Which of 10 films with (11-20) faces has an ionisation energy of 3.78 eV, to within 0.07 eV? The ionisation energy is calculated for one candidate after another with PBEsol in CP2K 2026.2. Each candidate's band gap, taken from earlier calculations, appears in the following table.

| candidate | crystal structure | film | band gap (eV) |
|---|---|---|---|
| LiYS2(11-20) | R-3m | 3.9 Å | 3.022 |
| SrZn2Sb2(11-20) | P-3m1 | 6.7 Å | 0.364 |
| LaAlO3(11-20) | R-3c | 8.0 Å | 3.706 |
| AlAs(11-20) | wurtzite | 4.0 Å | 1.965 |
| Rb3Sr3Se2C3O7F3(11-20) | – | 8 Å, Se at the surface | 2.745 |
| Pb2TeSe(11-20) | R-3m | 4.4 Å | 1.170 |
| GeSb2Se4(11-20) | R-3m | 3.8 Å | 1.163 |
| SiGeSn2(11-20) | R3m | 8.6 Å, H-capped | 0.928 |
| LiNbO3(11-20) | R3c | 7.7 Å | 2.670 |
| In2SbAs(11-20) | P3m1 | 6.7 Å | 0.636 |

For films with (11-20) faces, earlier results indicate that ionisation energy is mostly higher where band gap is larger. The search uses this to pick candidates.

For the first candidate, LaAlO3(11-20), the ionisation energy comes out at 6.28 eV. Too high. Next is In2SbAs(11-20), whose band gap of 0.636 eV is smaller, with a result of 5.00 eV. Since the result is above the target, SrZn2Sb2(11-20) is chosen next for its smaller band gap of 0.364 eV. Its result is 3.75 eV. This crystal is the one that was looked for, and the search ends here.